## Required share of Si replaced by Sn for a given mean nearest-neighbour distance of GeSiC2 (P-4m2)

I need the share of Si replaced by Sn at which GeSiC2 (P-4m2) has a mean nearest-neighbour distance of 1.995 Å, with a tolerance of 0.007 Å. To find it I ran PBEsol calculations in the unnamed code at several settings. For this check, calculations are possible at 0, 25, 50, 75 and 100 % only, and I cannot add intermediate settings.

At 50 % the result is 1.960 Å. This is below the target, but one run alone does not show the trend. The second run, at 25 %, gives 1.941 Å. The straight line through the last two results meets the target at about 96 %. At 100 %, the closest setting, the result is 2.061 Å. The runs at 50 % and 100 % bracket the target. The next run, at 75 %, gives 1.992 Å. The result is within tolerance of the target, so no further runs are needed. Total: four runs. For exactly 1.995 Å, interpolation between the runs gives roughly 76.1 %.